### Finding the thickness of a film with (0001) faces that gives TaSi2 (P6_222) the required surface energy

This search finds the thickness of a film with (0001) faces that brings the surface energy of TaSi2 (P6_222) to 2.656 J/m², with a tolerance of 0.003 J/m². All runs were done with LDA in VASP. Only the settings 4.4, 6.5, 8.7 and 10.9 Å can be used here, so any value in between has to be judged from these runs.

Starting at 8.7 Å, we obtain 2.665 J/m². Since the value is too high and one run says nothing about direction, we add a run at 4.4 Å, which yields 2.478 J/m². Since the results at 4.4 Å and 8.7 Å bracket the target, we try 6.5 Å, which lies between them. The result is 2.658 J/m². That meets the target within the tolerance, which ends the search after three runs.